We search 15 crystals of space group R-3 for one with a Young's modulus of 199 GPa, within 5 GPa, and calculate the Young's modulus with SevenNet-0+D3(BJ) in SevenNet for one candidate at a time.

Earlier calculations provide the mean nearest-neighbour distance of each candidate, listed below.

```
candidate	mean nearest-neighbour distance (Å)
LiTa2CuO6	1.99
Sc4Zr2TiO12	2.05
KTaO3	2.08
LiBiO3	2.11
Na2Sr6BiSbO12	2.22
GaInO3	2.00
La2AlGaO6	2.02
La2YAlO6	2.06
ScGaIn2O6	2.04
Lu4Ti3O12	2.00
La2LuAlO6	2.05
Sc4Zr3O12	2.07
AlGaIn2O6	1.97
Li8GeO6	1.91
Sc4ZrTi2O12	2.00
```

The search relies on earlier results for crystals of space group R-3, in which a larger mean nearest-neighbour distance mostly comes with a lower Young's modulus. The search begins with La2AlGaO6. Its Young's modulus is 151 GPa. The result is too low, so we move to a crystal with a smaller mean nearest-neighbour distance: AlGaIn2O6, with 1.97 Å. It gives 197 GPa. The result identifies this crystal as the one sought, which completes the search.